### Band gap across crystals of space group C2/m: locating a match

Which of 14 crystals of space group C2/m has a band gap of 3.420 eV, within 0.200 eV? Candidates are calculated one by one with LDA in GPAW. Structures come from an earlier relaxation with r2SCAN. Already at hand is the mean atomic mass of every candidate:

| candidate | mean atomic mass (u) |
|---|---|
| Y2Si2O7 | 31 |
| NaLiY2S4 | 42 |
| Ge3PbO8 | 46 |
| HfTiN2 | 64 |
| TiO2 | 27 |
| ZrHf3Ti2N6 | 67 |
| In4GeO8 | 51 |
| Ta6C5 | 104 |
| Ga4GeO8 | 37 |
| InSb | 118 |
| Au2As3 | 124 |
| Zr2Al2O7 | 32 |
| Al4GeO8 | 24 |
| Sc2Si2O7 | 23 |

Among crystals of space group C2/m, those with a higher mean atomic mass mostly have a smaller band gap, according to earlier results. The choice follows that.

Y2Si2O7 comes first, with a band gap of 4.685 eV.

To bring the value down, the next candidate has a higher mean atomic mass: In4GeO8 (51 u). It returns 1.022 eV.

Linear estimate from the last two results: a mean atomic mass near 38 u. Of the remaining candidates, Ga4GeO8, at 37 u, comes nearest. Result: 2.228 eV.

To bring the value up, the next candidate has a lower mean atomic mass: Zr2Al2O7 (32 u). It returns 3.510 eV.

Done in four runs: this crystal is the one that was looked for.